Calculations with r2SCAN+D3(BJ) in VASP 6.6.1 are used to find the pressure that brings the lattice parameter a of AlBN2 (Pmm2) to 2.7459 Å, within 0.0010 Å. Calculations are available only at the following settings: 0, 1, 2 and 4 GPa.

The run at 0 GPa comes first and gives 2.7507 Å.
The value so far is too high. Since pressure usually shortens the lattice parameters, the next run uses 1 GPa, which gives 2.7454 Å.
The result meets the target of 2.7459 Å within the tolerance, so no further run is needed. The search took two runs.
Exactly 2.7459 Å would follow at about 0.91 GPa, by interpolation between the runs.